## Screening crystals of four elements by mean nearest-neighbour distance

Which of 10 crystals of four elements has a mean nearest-neighbour distance of 2.12 Å, within 0.02 Å? To answer this, MACE-MPA-0 calculations in MACE were run for one candidate at a time.

The table below gives the known mean atomic mass of every candidate.

```
candidate	structure	mean atomic mass (u)
HfVSiC	R3m	67
Y2Sc2GaN5	R3m	41
TiTaNb2C3	R3m	64
Ga6AsP2N3	P3m1	50
BaAl2RuO6	R32	39
YScGa2O6	P2_1/c	37
Co2Cu3AgSn2	R3m	82
TaW2Mo2C5	P3m1	80
LaNi2B2C	I4/mmm	48
Si2GeSnO8	Pm	31
```

Earlier results for crystals of four elements showed that those with a higher mean atomic mass mostly had a larger mean nearest-neighbour distance. This trend guided the choice of candidates.

First, YScGa2O6 was calculated. Its mean nearest-neighbour distance came out as 1.93 Å. Below target, so the search moved to a higher mean atomic mass: Ga6AsP2N3 (50 u) gave 2.11 Å. The match was found here, after two runs.